Here's the question. At what pressure does the minimum direct gap of Zr2HfGeO8 (P-4m2) reach 1.22 eV, within 0.01 eV? We answer it with PBEsol calculations in GPAW. We can't pick any setting we like. We can run at 0, 4, 8, 12 and 16 GPa, and only there.

Let's begin at 0 GPa. We get 1.08 eV. The first run used the extreme setting. Its value came out too low. That leaves one direction. We try 4 GPa and get 1.15 eV.

The straight line through the last two results reaches the target near 8.0 GPa. So next is 8 GPa, the closest we have. That gives 1.22 eV. That is close enough to 1.22 eV. The search is done after three runs.